For SnSiO4 (P2_1/c), the density depends on the pressure. The aim is to find the setting that gives 6.217 g/cm³ within a tolerance of 0.010 g/cm³, and PET-OMAD-S+D3(BJ) calculations in UPET are used for this. Only a limited set of settings is available for the calculations, namely 0, 2.5, 5 and 7.5 GPa.

A first run is made at 0 GPa, and a value of 6.025 g/cm³ is obtained. It is known that pressure raises the density. With the current value too low, the setting is therefore moved to 5 GPa, and 6.154 g/cm³ is obtained. Drawing a straight line through the two most recent results places the target at about 7.4 GPa. The calculation is carried out at 7.5 GPa, the setting closest to this, giving 6.216 g/cm³. This is within the tolerance, and the search is ended.